## Matching a wanted elastic constant C12 among crystals of space group I4_1md

Among 9 crystals of space group I4_1md, we seek one whose elastic constant C12 is 168.58 GPa, within 5.00 GPa. Calculations with r2SCAN in the unnamed code check the candidates one at a time. For each candidate, the volume per atom comes from earlier calculations. They are listed here.

| candidate | volume per atom (Å³) |
|---|---|
| WMoC | 12.296 |
| HfGeO4 | 10.985 |
| NbN | 10.870 |
| TiWN | 11.889 |
| TiMoC | 12.901 |
| LaAlGe | 23.572 |
| NbAs | 17.586 |
| TaN | 10.774 |
| LaIrGe | 22.715 |

The choice follows a trend seen in earlier results for crystals of space group I4_1md. In these crystals, the elastic constant C12 mostly falls as the volume per atom rises. A larger volume per atom usually means a lower elastic constant C12.

The first candidate is LaAlGe. Its elastic constant C12 comes out at 52.34 GPa.

To bring the value up, we need a smaller volume per atom. TiWN has 11.889 Å³ and gives 166.70 GPa.

This crystal is the one that was sought, and the search stops.